## The minimum direct gap of crystals of space group R3m that contain sulfur: selecting a candidate with a desired value

Among 10 crystals of space group R3m that contain sulfur, a crystal is sought with a minimum direct gap of 0.841 eV, within a tolerance of 0.050 eV. The minimum direct gap of each candidate is calculated in turn with LDA, using GPAW. The crystal structures had been relaxed beforehand with rev-vdW-DF2.

The following table lists the candidates together with their known mean atomic mass.

```
candidate  mean atomic mass (u)
SrGeS3                       51
HgPbS2                      118
ZnSnSeS                      74
Bi2SO2                       96
GeS                          52
Ge2TeS                       76
SrSnS3                       61
MgPbS2                       74
WS2                          83
ZnPbS2                       84
```

Among crystals of space group R3m that contain sulfur, a higher mean atomic mass has in earlier results mostly gone together with a larger minimum direct gap. The search draws on this tendency. The search begins with SrGeS3, whose minimum direct gap is calculated to be 0.450 eV. Since the value falls short of the target, the next candidate should have a higher mean atomic mass. The choice falls on SrSnS3 (61 u), which gives 0.575 eV. On a linear estimate, the target should be met at a mean atomic mass near 82 u. WS2, with a mean atomic mass of 83 u, is the nearest of the remaining crystals and gives 1.859 eV. To lower the result, the search moves to a lower mean atomic mass, selecting ZnSnSeS (74 u). The value obtained is 0.800 eV. ZnSnSeS, at 0.800 eV, satisfies the target of 0.841 eV, so no further candidates need be calculated.